We are looking for a bulk modulus of 58.92 GPa, within 0.60 GPa, among 15 crystals that contain arsenic. The bulk modulus is calculated for one crystal at a time, with GFN1-xTB in tblite 0.8.0.

For each candidate, the volume per atom is known from earlier calculations and is shown in the table.

| candidate | structure | volume per atom (Å³) |
|---|---|---|
| Al2AsP | Ima2 | 21.44 |
| In2AsP | Cm | 27.25 |
| In5As4P | I-4 | 27.75 |
| Al5Ga2As6P | Cm | 22.20 |
| Al2GaAsP2 | Imm2 | 21.85 |
| Al3GaAs3P | R3m | 22.05 |
| Ga2AsP | Cm | 23.18 |
| B3As2N | Cmc2_1 | 10.36 |
| Ga4SbAsP2 | Pmm2 | 24.30 |
| In4AsP3 | P3m1 | 26.96 |
| Al2AsP | Cm | 21.46 |
| AlGa7As6P2 | Cm | 23.33 |
| Ga2InBAs4 | P3m1 | 21.56 |
| Al4Ga3As7 | R3m | 22.64 |
| In7As3P4 | Cm | 27.16 |

Earlier results for crystals that contain arsenic show that those with a larger volume per atom mostly have a lower bulk modulus. We use this to guide the choice.

As a first try we take Al4Ga3As7. The calculated bulk modulus is 62.55 GPa. Too high a result points to a larger volume per atom, and Ga2AsP, at 23.18 Å³, is calculated next, yielding 62.78 GPa. So Ga2AsP did not behave as the rule of thumb predicts. The volume per atom does not tell the whole story, but we continue the search. Since the result exceeds the target, the next candidate has a larger volume per atom. This is AlGa7As6P2 (23.33 Å³), which gives 58.80 GPa. The result is close enough, so the search can stop here with this crystal.